Hunting through crystals that contain europium for a target maximum zone-centre phonon frequency without LO shift

Among 10 crystals that contain europium, I looked for a maximum zone-centre phonon frequency without LO shift of 615 cm⁻¹ to within 20 cm⁻¹, calculating one candidate at a time with PET-OMat-S in UPET. Before choosing, it helps to look at the volume per atom of the candidates, which earlier calculations have already supplied. The table below gathers them.

| candidate | structure | volume per atom (Å³) |
|---|---|---|
| Eu3BiP | P-6m2 | 40.0 |
| KEuZn5Pd5 | Cmm2 | 18.8 |
| EuB6 | Pm-3m | 10.3 |
| KEuHfCrO6 | F-43m | 12.6 |
| Eu2MnCrAs4 | Imm2 | 20.6 |
| EuGeP2 | P3m1 | 27.7 |
| LaEuTi2O6 | P4/mmm | 12.3 |
| CaEuAl8 | Cmmm | 21.2 |
| Ba2EuSi6 | P-3m1 | 24.0 |
| EuCdTeS | R3m | 27.9 |

In earlier results for crystals that contain europium, a larger volume per atom is mostly paired with a lower maximum zone-centre phonon frequency without LO shift. I used that pattern to decide which candidate to try.

The search opens with EuB6, whose maximum zone-centre phonon frequency without LO shift turns out to be 1245 cm⁻¹. That is too high, so next comes a crystal with a larger volume per atom: EuGeP2, with 27.7 Å³. It gives 370 cm⁻¹. Drawing a straight line through the last two results, I expect the target near a volume per atom of 22.8 Å³. The closest candidate left is Ba2EuSi6, at 24.0 Å³, which gives 406 cm⁻¹. Since the value is too low, I chose KEuZn5Pd5, with a volume per atom of 18.8 Å³, which is smaller. The result is 247 cm⁻¹. The rule of thumb failed for KEuZn5Pd5, whose result moved away from the target. So the volume per atom is only part of the picture, and I continued. Falling short of the target, I turned to a crystal with a smaller volume per atom, LaEuTi2O6 at 12.3 Å³. It gives 622 cm⁻¹. This crystal fits the target of 615 cm⁻¹, and I stopped there after five runs.